Target: volume per atom of V2Zn2O7 (C2/m) equal to 12.11 Å³ ± 0.01 Å³, varying the biaxial strain in the (010) plane. Method: PBEsol, run in VASP. Only the settings 0, +1, +2 and +3 % can be computed.

The search begins at 0 %, where the value obtained is 12.03 Å³.

The current result is too low, and stretching a crystal usually gives it more volume. The search therefore moves to +1 %. Result: 12.11 Å³. With this result the target of 12.11 Å³ is reached within the tolerance, and the search stops.